We look for a crystal with a lattice parameter a of 4.9619 Å, give or take 0.0300 Å, among 10 crystals of space group I-4 that contain oxygen. Each candidate is calculated in turn with r2SCAN+rVV10 in the unnamed plane-wave code.

For every candidate we already know the mean atomic mass, as listed below.

| candidate | mean atomic mass (u) |
|---|---|
| Hf2SiGeO8 | 48.8 |
| ZrHfSiGeO8 | 41.5 |
| Zr2GeSnO8 | 41.8 |
| Sc2TaBiO8 | 50.7 |
| SrMgMoPbO6 | 51.1 |
| Sc2TaVO8 | 37.5 |
| Sc2TaNbO8 | 41.0 |
| Zr2TiGeO8 | 35.9 |
| BaCaWPbO6 | 66.4 |
| Zr2SiGeO8 | 34.3 |

In crystals of space group I-4 that contain oxygen, as earlier results show, the lattice parameter a is mostly larger when the mean atomic mass is higher. This served as our guide in the search. First we calculate SrMgMoPbO6 and obtain 5.5560 Å. Since the value is too high, the next choice is Zr2TiGeO8, with a lower mean atomic mass of 35.9 u. Its result is 4.9114 Å. The next candidate is chosen with a straight line through the last two results, which meets the target at a mean atomic mass of about 37.1 u. This is closest to Sc2TaVO8 (37.5 u), which gives 4.9238 Å. Since the value is too low, the next choice is Sc2TaNbO8, with a higher mean atomic mass of 41.0 u. Its result is 4.9826 Å. Since this crystal meets the target, we stop here.